Screening of crystals of space group R-3c that contain oxygen for a target minimum direct gap

Question: which of 8 crystals of space group R-3c that contain oxygen has a minimum direct gap of 0.62 eV, within 0.10 eV? The minimum direct gap is calculated with LDA in FLEUR MaX-R8.1, one candidate at a time. Structures: relaxed with PBE prior to the calculations reported here. Each candidate is listed with its mean atomic mass, which is already known.

| candidate | mean atomic mass (u) |
|---|---|
| YGaO3 | 41.33 |
| YScO3 | 36.37 |
| YAlO3 | 32.78 |
| LuYO3 | 62.37 |
| Al2O3 | 20.39 |
| LiBiO3 | 52.78 |
| LaAlO3 | 42.78 |
| LiNbO3 | 29.57 |

For crystals of space group R-3c that contain oxygen, earlier results indicate that the minimum direct gap is mostly smaller when the mean atomic mass is higher. This is used to select candidates.

First, YGaO3 is calculated, giving 3.62 eV.

This is too high, so a crystal with a higher mean atomic mass is next: LiBiO3, with a mean atomic mass of 52.78 u. It gives 0.61 eV.

This crystal satisfies the tolerance for the target value 0.62 eV, which ends the search after two runs.